Finding the biaxial strain in the (001) plane that gives C (diamond) a target mean nearest-neighbour distance

The question is which biaxial strain in the (001) plane brings the mean nearest-neighbour distance of C (diamond) to 1.565 Å within 0.002 Å. I calculate this with PBEsol in Quantum ESPRESSO. Only the settings -1.5, 0, +1.5 and +3 % can be calculated here.

Starting at 0 %, I get 1.539 Å. The last result was too low. Since stretching a crystal usually moves its atoms apart, the target lies toward +3 %, and that run gave 1.566 Å. This meets the target: at +3 % the value is 1.566 Å, after two runs.